Task: find which of 11 crystals of the Cu3Au type that contain nickel has a longitudinal speed of sound of 5.086 km/s, within 0.100 km/s. The longitudinal speed of sound is calculated for one candidate at a time, with r2SCAN in VASP 6.6.1. Earlier runs already give the volume per atom for all candidates. See the table.

| candidate | volume per atom (Å³) |
|---|---|
| Ni3Ru | 11.28 |
| Cd3Ni | 17.62 |
| CoNi3 | 10.58 |
| Ni3Sb | 12.60 |
| Ni3Sn | 12.55 |
| NiAu3 | 15.82 |
| NiCu3 | 11.16 |
| MnNi3 | 11.20 |
| TiNi3 | 11.43 |
| Mg3Ni | 17.31 |
| AlNi3 | 10.96 |

The choice follows a trend seen in earlier results. For crystals of the Cu3Au type that contain nickel, those with a larger volume per atom mostly have a lower longitudinal speed of sound.

CoNi3 is calculated first and gives 5.903 km/s. Too high. Next is a crystal with a larger volume per atom: Ni3Sb, at 12.60 Å³. It gives 5.298 km/s. The result is above target. We move to a larger volume per atom and pick NiAu3 (15.82 Å³). Result: 3.391 km/s. Summary after three runs: the wanted crystal should have a volume per atom from 12.60 Å³ to 15.82 Å³. This estimate comes from the results and the search rule. No remaining candidate fits the interval. The best result was 5.298 km/s, for Ni3Sb.